# Finding a crystal with a given ionisation energy among films that contain indium

Which of 10 films that contain indium has an ionisation energy of 6.4 eV, within 0.1 eV? The ionisation energy is calculated for one candidate at a time with HSE06@PBE in GPAW. All structures were taken from an earlier relaxation with PBEsol.

Each candidate's band gap is already available from earlier calculations, as shown here.

```
candidate,crystal structure,film,band gap (eV)
GaIn2P3(100),Imm2,4.0 Å,2.5
Ga2InP3(11-20),P3m1,3.9 Å,2.5
LiInSe2(110),I-42d,6.3 Å,2.7
AlIn2As3(100),I-4m2,6.3 Å,0.8
Al2GaInO6(10-10),P-3m1,8.2 Å,3.3
Al3InAs4(010),Cm,6.1 Å,0.9
Ga5InN6(10-10),P31m,4.9 Å,2.3
YAl2InN4(010),–,"12 Å, Y at the surface",1.9
Al8In2O15(0001),–,"11 Å, In at the surface",3.7
In2PN(110),–,"8 Å, N at the surface",0.3
```

Earlier results for films that contain indium show that those with a larger band gap mostly have a higher ionisation energy. This guides the choice.

1. The search starts with Ga2InP3(11-20), which yields 6.0 eV.
2. The result lies below the target. A crystal with a larger band gap comes next, LiInSe2(110) (2.7 eV), and gives 6.4 eV.

The result meets the target, so this crystal ends the search.